## A wanted electron affinity among films with (001) faces

Question: which of 11 films with (001) faces reaches an electron affinity of 2.041 eV, within 0.100 eV? Candidates are taken one by one and calculated with HSE06 in Quantum ESPRESSO. Structural relaxation was done first, with PBEsol, and the calculations here were run on the resulting structures.

From previous calculations, the band gaps of the candidates are:

```
candidate,crystal structure,film,band gap (eV)
Ba2Cl3F(001),–,"9 Å, F at the surface",5.98
Cu4Ag2S3(001),–,"8 Å, Ag at the surface",1.58
Li2Cu4S3(001),–,"8 Å, Li at the surface",1.59
Ba2BrCl3(001),–,"9 Å, Br at the surface",6.20
CsCl(001),rock salt,6.9 Å,5.78
Cu2S(001),–,"8 Å, Cu at the surface",2.14
NaSi2(001),P4_132,6.4 Å,0.59
CaS(001),rock salt,14.1 Å,3.45
Si(001),diamond,"8.2 Å, H-capped",2.18
CsI3(001),Pnma,10.1 Å,2.72
RbBr(001),rock salt,10.2 Å,5.33
```

Among films with (001) faces, a larger band gap has mostly gone with a smaller electron affinity in earlier results. The search uses this to pick candidates.

We start with Si(001). Its electron affinity comes out as 3.424 eV. That is above the target, so the next candidate has a larger band gap: CsCl(001), at 5.78 eV. It gives 0.859 eV. The linear estimate from the last two results is a band gap of about 4.12 eV. The closest remaining candidate is CaS(001) (3.45 eV). It gives 1.982 eV. The result is within the tolerance. This is the crystal we were searching for.